We want the strain along [010] under uniaxial stress at which ZrTaGe2 (Pmm2) has a mean nearest-neighbour distance of 2.746 Å, to within 0.002 Å. To find it we run PBEsol in GPAW 26.7.0 at several settings. Calculations can be done at -2.4, -1.6, -0.8 and 0 %, and at no other setting.

Our first setting is 0 %. It gives 2.776 Å. The value so far is too high. Since stretching a crystal usually moves its atoms apart, the next setting to try is -0.8 %, which gives 2.766 Å. From the last two runs, a straight line predicts the target at roughly -2.40 %. The nearest setting on offer is -2.4 %. It yields 2.745 Å. This is close enough to the target of 2.746 Å, and the search stops after three runs.